Which share of O replaced by N brings the gap between filled and empty levels of ZnSiO3 (R3m) to 2.45 eV, within 0.10 eV, was established by successive HSE06 calculations with VASP. Only the settings 0, 4.76, 8.33 and 16.67 % can be examined, as the runs are restricted to these values.

The search begins at 0 %, where the value is 4.04 eV. With the first run placed at one end of the range of settings and its result too high, the remaining candidates all lay on one side, and the following run, at 4.76 %, gave 2.83 eV. The previous step fell short of the target, so the setting was taken further, to 16.67 %, where the value is 1.64 eV. From the last two runs, a linear estimate puts the target at roughly 8.6 %. The closest setting that can be used is 8.33 %, where the value is 2.48 eV. That result falls within the tolerance, which brought the search to an end.